## Screening of crystals of space group C2/m for a given net spin moment per atom

Which of 9 crystals of space group C2/m has a net spin moment per atom of 1.249 μB, within 0.060 μB? Net spin moment per atom is calculated for one candidate at a time with PBE in CP2K. Structure relaxation was carried out with PBEsol prior to the calculations reported here.

The table lists the density of states near the Fermi level of every candidate, taken from earlier calculations.

```
candidate   DOS within 0.2 eV of the Fermi level (states/eV per atom)
Cr3S4                                                            0.50
Fe3Ni2                                                           0.97
Fe5Ni                                                            0.85
TaMnSi2Pb2                                                       0.55
AlFe2BiO6                                                        0.30
FePt                                                             0.71
Sr2RuSnO6                                                        0.48
V3Se4                                                            0.46
FeNi7                                                            1.19
```

In earlier results for crystals of space group C2/m, density of states near the Fermi level and net spin moment per atom mostly rise together: a higher density of states near the Fermi level means a larger net spin moment per atom. This informs which candidate is tried. For TaMnSi2Pb2, the first candidate, the calculation gives 0.572 μB. Too low. Next candidate with a higher density of states near the Fermi level: Fe5Ni (0.85 states/eV per atom), result 2.269 μB. Fitting a straight line to the last two points gives a density of states near the Fermi level of about 0.67 states/eV per atom. FePt, at 0.71 states/eV per atom, is the nearest match left. It yields 1.635 μB. Status: no match. Expected density of states near the Fermi level range, from the results so far and the search rule: 0.55 states/eV per atom to 0.71 states/eV per atom. Untried candidates in that range: none. Closest result: FePt, with 1.635 μB.